## Finding the strain along [100] under uniaxial stress that brings ScAl2GaN4 (P4mm) to a chosen volume per atom

We look for the strain along [100] under uniaxial stress that brings the volume per atom of ScAl2GaN4 (P4mm) to 9.61 Å³, within 0.01 Å³, using PBE calculations in VASP 6.6.1. Each candidate setting must come from this list: -3, -2, -1 and 0 %.

We start at −2 % and obtain 9.56 Å³. The value so far is too low. Since stretching a crystal usually gives it more volume, the next run moves to 0 %, which gives 9.67 Å³.

A straight line through the last two runs reaches the target at about −1.1 %. The nearest available setting is −1 %, and it gives 9.61 Å³. This result lies close enough to the target of 9.61 Å³, and the search ends after three runs.